**Crystals of space group P3m1 screened for longitudinal speed of sound**

Which of 10 crystals of space group P3m1 has a longitudinal speed of sound of 4.07 km/s, within 0.09 km/s? The longitudinal speed of sound is calculated with PET-OMat-S in UPET, one candidate at a time. The candidates and their volumes per atom, as obtained in earlier calculations, are as follows.

```json
[
  {"candidate": "Mg3Cd3SeS5", "volume per atom (Å³)": 25.2},
  {"candidate": "NiPd2PtSi2", "volume per atom (Å³)": 14.6},
  {"candidate": "Zn2Hg2TeS3", "volume per atom (Å³)": 25.5},
  {"candidate": "Mg2ZnCdTe4", "volume per atom (Å³)": 33.8},
  {"candidate": "CoCu2Ag", "volume per atom (Å³)": 13.2},
  {"candidate": "HfNbMo2C2", "volume per atom (Å³)": 13.8},
  {"candidate": "MgCdHgS3", "volume per atom (Å³)": 25.4},
  {"candidate": "In2CoNi2", "volume per atom (Å³)": 16.0},
  {"candidate": "CdGePN", "volume per atom (Å³)": 18.8},
  {"candidate": "V4WCN4", "volume per atom (Å³)": 9.1}
]
```

Among crystals of space group P3m1, a larger volume per atom has mostly gone with a lower longitudinal speed of sound in earlier results, and the search uses this as a guide.

1. For NiPd2PtSi2, the first candidate, the longitudinal speed of sound comes out at 4.70 km/s.
2. That is too high, so a crystal with a larger volume per atom comes next: CdGePN, with a volume per atom of 18.8 Å³. It gives 4.92 km/s.
3. Contrary to the rule of thumb, CdGePN lies further from the target than the previous candidate. The volume per atom evidently does not decide the outcome alone, and the search goes on. Since the value is above the target, the next candidate has a larger volume per atom: Mg3Cd3SeS5 at 25.2 Å³, giving 4.61 km/s.
4. To bring the value down, Zn2Hg2TeS3 is chosen for its larger volume per atom of 25.5 Å³. It yields 3.37 km/s.
5. Too low. Next is MgCdHgS3, whose volume per atom is smaller at 25.4 Å³. Result: 4.00 km/s.

This crystal meets the target of 4.07 km/s, and the search stops here.